**Dependence of the mean nearest-neighbour distance of CoCuSi4 (R-3m) on pressure**

The pressure at which the mean nearest-neighbour distance of CoCuSi4 (R-3m) reaches 2.2941 Å, within 0.0020 Å, is sought by calculations with PBEsol in GPAW. Only the settings 0, 2, 4 and 8 GPa are available for runs.

The first run, at 0 GPa, gives 2.3115 Å. Because pressure usually brings the atoms closer together, and the value so far is too high, the search was moved to 4 GPa. A value of 2.2936 Å was found. The target of 2.2941 Å is thereby met within the tolerance. No further runs are needed. Exactly 2.2941 Å is estimated, by interpolation, to be reached at about 3.89 GPa.